### Looking through crystals of space group I-42d for a given volume per atom

Which of 10 crystals of space group I-42d has a volume per atom of 22.6 Å³, within 0.4 Å³? We calculate the volume per atom for one candidate at a time with BEEF-vdW in VASP.

The table below lists the known mean atomic mass of each candidate.

```
candidate  mean atomic mass (u)
AlCuTe2                   86.43
LiGaS2                    35.20
SnO2                      50.24
AlAgS2                    49.74
Mg2TeSe                   63.80
Zn2TeSe                   84.33
GaCuS2                    49.35
TlAgS2                    94.09
CuBiS2                    84.16
SiO2                      20.03
```

For crystals of space group I-42d, earlier results suggest that the volume per atom is mostly larger where the mean atomic mass is higher. We let this guide the search.

Zn2TeSe goes first, with a volume per atom of 27.0 Å³.

The value is too high. SnO2 has a lower mean atomic mass, namely 50.24 u, so it comes next, giving 22.7 Å³.

This is the crystal we were looking for, and the search ends here.